Search for a chosen transverse speed of sound among crystals that contain indium

A transverse speed of sound of 1.3 km/s, within 0.1 km/s, is sought among 10 crystals that contain indium. Candidates are calculated one after another with PET-MAD-S 1.6 in UPET 0.3.1. The following table shows the volume per atom for each candidate, taken from earlier calculations.

| candidate | volume per atom (Å³) |
|---|---|
| Ga2InAs3 (P3m1) | 24.7 |
| Y2Sc4InN7 (R3m) | 12.4 |
| AlIn3Sb2P2 (Fmm2) | 28.6 |
| Y2AlIn5 (I4/mmm) | 23.6 |
| GaIn2Sb2As (C2/m) | 24.9 |
| GaIn3Sb2As2 (Fmm2) | 30.0 |
| Li2AlInSe4 (I-4) | 24.8 |
| In2AuSn2Sb (R3m) | 27.5 |
| AlGaIn3P5 (Cm) | 23.4 |
| Al5InSbAs5 (Pm) | 24.8 |

The search was guided by earlier results for crystals that contain indium. In these, the transverse speed of sound is mostly lower where the volume per atom is larger.

GaIn2Sb2As is calculated first. Its transverse speed of sound comes out as 1.8 km/s. This is too high. A crystal with a larger volume per atom is next. This is In2AuSn2Sb, with a volume per atom of 27.5 Å³. It gives 1.3 km/s. This crystal is the one sought. The search needed two runs in total.